Memo: biaxial strain in the (111) plane needed to reach a target strain normal to the plane for PbSe (rock salt)

Target: a strain normal to the plane of -0.51 % for PbSe (rock salt), within 0.10 %. The setting varied is biaxial strain in the (111) plane, and the strain normal to the plane is calculated with PBEsol using Quantum ESPRESSO 7.5. Only the following settings can be checked: -1, -0.5, +0.5 and +1 %.

The first run, at +1 %, gives -1.09 %. So far the value is too low, and a crystal that is stretched in a plane usually gets thinner across it. On that basis -0.5 % is next. Outcome: 0.54 %. Drawing a straight line through the last two results puts the target near +0.47 %. At +0.5 %, the nearest setting available, the result is -0.54 %. That is within tolerance of the target, so the search stops here.